Search over biaxial strain in the (001) plane for a target Fermi velocity of TiCu (P4/nmm)

This search looks for the biaxial strain in the (001) plane at which TiCu (P4/nmm) reaches a Fermi velocity of 3.69 ×10⁵ m/s, within 0.01 ×10⁵ m/s. I ran the calculations with PBE in SIESTA. My runs are restricted to a fixed set of settings, namely 0, +1, +2 and +3 %.

I began with a run at 0 %, which gave 3.84 ×10⁵ m/s. Because the first result was too high at the extreme setting, only one side of the range is left to search. I took +1 % next and obtained 3.75 ×10⁵ m/s. The linear estimate from the two latest runs is +1.7 %. Taking the nearest setting, +2 %, I obtained 3.69 ×10⁵ m/s. The result lies within the tolerance of the target, so no further runs are needed.